Refractive index among crystals with the rock-salt structure

The task is to find, among 9 crystals with the rock-salt structure, a crystal whose refractive index is 2.6 to within 0.1. The refractive index is computed with LDA in VASP, one crystal after another.

The minimum direct gap of every candidate is already known from previous calculations. The values are collected here:

| candidate | minimum direct gap (eV) |
|---|---|
| SrO | 3.12 |
| SrSe | 2.48 |
| CaO | 3.78 |
| BaTe | 1.67 |
| GaN | 3.21 |
| MgO | 5.04 |
| MgS | 3.84 |
| BaO | 1.70 |
| LiF | 9.70 |

Previous results for crystals with the rock-salt structure indicate that the refractive index is mostly lower when the minimum direct gap is larger. That helps us choose among the candidates. The first candidate is MgO, and its refractive index comes out as 1.8. With the value too low, the next choice is BaTe, which has a smaller minimum direct gap of 1.67 eV and gives 2.6. That makes it the crystal we set out to find.